The task is to find, among 14 crystals that contain zinc, one with a density of states near the Fermi level of 0.15 states/eV per atom ± 0.03 states/eV per atom. Candidates are calculated one by one with SCAN in VASP.

Earlier calculations provide the mean nearest-neighbour distance of every candidate. The table shows them.

```
candidate                  mean nearest-neighbour distance (Å)
ZnAuH2 (P4/mmm)                                         1.9231
TaZnO3 (cubic perovskite)                               2.1390
ZnBePb2As4 (I-42m)                                      2.4060
ZnN (zinc blende)                                       1.9593
Ca3ZnO (Pm-3m)                                          2.5999
Mg3ZnN (Pm-3m)                                          2.2912
ZnCdAsCl (P-6m2)                                        2.6434
SrMg2ZnIn (I4mm)                                        2.8904
ZnCd3N (Pm-3m)                                          2.4701
ZnAgH2 (P4/mmm)                                         1.9015
ScZn3B (Pm-3m)                                          2.2549
Ba3ZnO (Pm-3m)                                          2.9483
ZnCdO2 (P4/mmm)                                         2.2568
Sr3ZnO (Pm-3m)                                          2.7865
```

Among crystals that contain zinc, those with a larger mean nearest-neighbour distance mostly have a higher density of states near the Fermi level. Earlier results show this. The search uses it.

1. The search starts with ScZn3B. The result is 0.57 states/eV per atom.
2. That is too high. The next candidate has a smaller mean nearest-neighbour distance. It is ZnAgH2, at 1.9015 Å, and it gives 0.16 states/eV per atom.

This crystal meets the target of 0.15 states/eV per atom. The search stops here.